# Grüneisen parameter among crystals with the hcp structure

Which of 15 crystals with the hcp structure has a Grüneisen parameter of 1.07, within 0.07? Candidates are calculated one by one with PBEsol in VASP 6.6.1.

Bulk modulus of the candidates, from earlier calculations:

```
candidate  bulk modulus (GPa)
Sc                       57.5
Sr                       12.0
Lu                       51.0
Os                      444.1
Ba                        8.5
Au                      174.0
Zr                       98.8
Ir                      387.8
Be                      124.2
Re                      402.3
Tc                      330.2
Hf                      115.2
Ti                      118.6
Ru                      350.9
Ag                      116.7
```

For crystals with the hcp structure, a higher bulk modulus has mostly gone with a larger Grüneisen parameter in earlier results. That trend steers the selection.

Ru is run first and gives 2.09. The result is above target, so Au, with a lower bulk modulus of 174.0 GPa, is next. It gives 3.19. Au goes the wrong way. Bulk modulus alone does not decide the outcome. Result too high. Next candidate Ba, bulk modulus 8.5 GPa, lower than before. Result 0.59. Straight-line estimate for bulk modulus: 39.1 GPa. Of the remaining crystals, Lu (51.0 GPa) comes closest. Result 0.85. A straight line through the last two results puts the target at a bulk modulus of about 87.0 GPa. Closest remaining: Zr (98.8 GPa), giving 0.87. The result is below target, so Be, with a higher bulk modulus of 124.2 GPa, is next. It gives 1.13. This crystal meets the target within tolerance. The search stops here.